We ask at which pressure the volume per atom of CdSnO2 (P4mm) reaches 15.608 Å³, within 0.070 Å³. We answer this with LDA calculations in CP2K. Calculations are available only at 0, 1.5, 3 and 4.5 GPa.

We start at 0 GPa. This gives 16.222 Å³. The result to date is too high. The next step follows from the fact that pressure lowers the volume per atom. Setting 3 GPa gives 15.120 Å³. A linear estimate from the last two runs points to about 1.7 GPa. We run the closest available setting, 1.5 GPa. This yields 15.594 Å³. This is within the tolerance, so no further run is needed.

A complete list of runs, in order of execution, follows.

\begin{tabular}{lr}
\hline
pressure (GPa) & volume per atom (Å³) \\
\hline
0 & 16.222 \\
3 & 15.120 \\
1.5 & 15.594 \\
\hline
\end{tabular}